### Which of the crystals of four elements has the wanted band gap

Among 12 crystals of four elements, I looked for one with a band gap of 0.6 eV, give or take 0.1 eV. Each candidate was calculated separately with WC in GPAW. The atomic positions and cells were relaxed with PBEsol first, and the calculations here were run on those structures. The mean atomic mass is already known for every candidate:

| candidate | structure | mean atomic mass (u) |
|---|---|---|
| Al4Sb2AsP | I-42m | 57 |
| HfSiGe2O8 | Cmmm | 40 |
| SrCuSnO4 | I4mm | 48 |
| NaLaZr2O6 | Pmm2 | 44 |
| Mg3CdHg4O8 | Pm | 70 |
| Co2NiRuSi8 | Cm | 42 |
| Al8NiCuMo2 | P4/mmm | 44 |
| Co2Pt2Si3Ge | Pm | 83 |
| NaV4SbO12 | P-1 | 30 |
| Na2Zn2SeC | P4mm | 45 |
| CoPdPt2Si4 | Pm | 83 |
| AlB2BiO6 | C2 | 35 |

For crystals of four elements, earlier results suggest that those with a higher mean atomic mass mostly have a smaller band gap. That helps narrow down which candidate to try.

NaLaZr2O6 comes first, at 3.4 eV. That's too high, so next is a crystal with a higher mean atomic mass: CoPdPt2Si4, at 83 u. It gives 0.0 eV. A straight line through the last two results puts the target at a mean atomic mass of about 76 u. Of the candidates left, Mg3CdHg4O8 is closest (70 u), and it gives 0.2 eV. The value falls short, so the search moves to a lower mean atomic mass. Al4Sb2AsP, with 57 u, comes out at 0.6 eV. This one meets the target of 0.6 eV, so the search ends here after four runs.